Which of 12 crystals that contain bromine has a maximum zone-centre phonon frequency without LO shift of 444 cm⁻¹, within 30 cm⁻¹? The maximum zone-centre phonon frequency without LO shift is calculated with SevenNet-0 in SevenNet, one candidate at a time. Each candidate's mean nearest-neighbour distance is known from earlier calculations and appears in the following table.

```
candidate,structure,mean nearest-neighbour distance (Å)
Ca2Br2O,Cmmm,2.62
Ag6BrClO2,P4/mmm,2.42
Ag3Br2F,P-3m1,2.73
Li3BrO,Pm-3m,2.16
Cs3MgBr5,I4/mcm,3.05
Rb2TeBrF6,Fm-3m,2.43
CsRb3I2Br2,I4/mmm,3.63
Ba2Br2O,Cmmm,2.97
BaPbBr2F2,R-3m,2.90
NaZnHBr2,Pmmm,2.44
Na2PBrO8,P3,1.70
Cu2BrCl,Pmc2_1,2.36
```

Earlier results for crystals that contain bromine show that those with a larger mean nearest-neighbour distance mostly have a lower maximum zone-centre phonon frequency without LO shift, and this guides the choice. The search starts with Ag6BrClO2, which gives 362 cm⁻¹. The value falls short, so the next candidate has a smaller mean nearest-neighbour distance: Cu2BrCl (2.36 Å), giving 239 cm⁻¹. With Cu2BrCl, the result moves away from the target despite its mean nearest-neighbour distance. The rule of thumb is only a guide, and the search continues. Since the value is too low, Li3BrO follows, with its smaller mean nearest-neighbour distance of 2.16 Å. The result is 450 cm⁻¹. This crystal is the one that was looked for, so the search ends here.